Target: a density of 3.93 g/cm³ for Sr2Al2GaGe (Pmm2), within 0.01 g/cm³. Calculations with PBEsol in GPAW search over biaxial strain in the (100) plane. Runs can be made at -0.75, 0, +0.75 and +1.5 % and at no other settings.

At 0 %, the result is 4.02 g/cm³. The value so far is too high. Since stretching a crystal usually lowers its density, the next run uses +0.75 %, which gives 3.97 g/cm³. A linear estimate from the last two runs puts the target near +1.35 %. The closest setting, +1.5 %, yields 3.93 g/cm³. The result lies within tolerance, and the search is complete after three runs.